The question here is which of 14 crystals of four elements has a minimum direct gap of 5.449 eV, within 0.200 eV. The minimum direct gap is calculated with PBE0@PBE in GPAW 26.7.0, for one candidate at a time. It should be said that the structures were not relaxed in these calculations but had been relaxed beforehand with PBEsol. The table below lists the mean atomic mass, already known, for each of the candidates.

| candidate | structure | mean atomic mass (u) |
|---|---|---|
| Sr2ZrSnO6 | Pmm2 | 48.12 |
| CaCdS2O8 | Amm2 | 28.72 |
| Sr2LaNbO6 | Pmm2 | 50.30 |
| YTaSi2O8 | I-4m2 | 37.83 |
| ZnCd2HgSe4 | P-4m2 | 100.83 |
| Si2SnCO8 | P3m1 | 26.24 |
| MgCdSeS | P3m1 | 61.94 |
| SnPbBi2O6 | R32 | 83.99 |
| Sr2NbAlO6 | P4/mmm | 39.11 |
| AlGa3In2P6 | P3m1 | 54.30 |
| NaPdPSe4 | I4/mcm | 68.04 |
| Cs2LuAgI6 | Fm-3m | 131.01 |
| BiSbTe2S | Pm | 123.60 |
| LaYGa2O6 | P4/mmm | 46.33 |

Earlier results for crystals of four elements show that those with a higher mean atomic mass mostly have a smaller minimum direct gap. This guides the choice among the candidates.

1. The first candidate is ZnCd2HgSe4, whose minimum direct gap comes out as 1.748 eV.
2. Since the result falls short of the target, we turn to a lower mean atomic mass and take YTaSi2O8, with 37.83 u, which gives 6.437 eV.
3. The last two results, read as a straight line, place the target at a mean atomic mass of about 51.10 u. This points to Sr2LaNbO6, the nearest of the remaining candidates at 50.30 u, which gives 5.055 eV.
4. Taking the last two results as lying on a straight line, one expects the target near a mean atomic mass of 46.74 u. We therefore calculate LaYGa2O6, whose mean atomic mass of 46.33 u is the closest left, and obtain 6.024 eV.
5. As the last result is too high, we move to Sr2ZrSnO6, whose mean atomic mass is higher at 48.12 u, and obtain 5.480 eV.

With this value inside the tolerance, the crystal in question has been found.